**Selecting from crystals of space group P3m1 by maximum zone-centre phonon frequency without LO shift**

The task: find which of 9 crystals of space group P3m1 reaches a maximum zone-centre phonon frequency without LO shift of 439.75 cm⁻¹, within 10.00 cm⁻¹, calculating one candidate at a time with r2SCAN in VASP. The table lists the volume per atom of each candidate from earlier calculations.

| candidate | volume per atom (Å³) |
|---|---|
| MgSiAs2 | 24.0 |
| Hg4Te3Se | 34.1 |
| Cd3HgTe4 | 35.4 |
| Ga2InSbP2 | 24.8 |
| HgPbTeSe | 37.2 |
| Cd3HgTeSe3 | 30.6 |
| MgSiP2 | 21.3 |
| Al2AsP | 21.6 |
| MgSiSb2 | 30.8 |

Among crystals of space group P3m1, a larger volume per atom mostly goes with lower values of maximum zone-centre phonon frequency without LO shift, according to earlier results. The search uses this. The first result, for Cd3HgTe4, is 154.28 cm⁻¹. That is too low, so a crystal with a smaller volume per atom comes next: Ga2InSbP2, with 24.8 Å³. It gives 360.33 cm⁻¹. Too low. Moving to a smaller volume per atom, the next candidate is Al2AsP (21.6 Å³), which yields 445.92 cm⁻¹. This crystal is the one looked for, found after three runs.